**The strain along [010] under uniaxial stress that gives B8PN7 (Pm) a chosen band gap**

At which strain along [010] under uniaxial stress does the band gap of B8PN7 (Pm) come to 0.493 eV, within 0.020 eV? Calculations with PBEsol in VASP 6.6.1 answer this. Runs are possible at -1.6, 0, +0.8 and +1.6 % only.

Starting at 0 %, the calculation gives 0.266 eV. That falls short of the target. To learn which way to go, a second run at −1.6 % follows and returns 0.000 eV. By a linear estimate from the last two runs, the target lies at about +1.37 %. At the nearest setting, +1.6 %, the result is 0.482 eV. The run at +1.6 % meets the target of 0.493 eV with 0.482 eV, after three runs in all.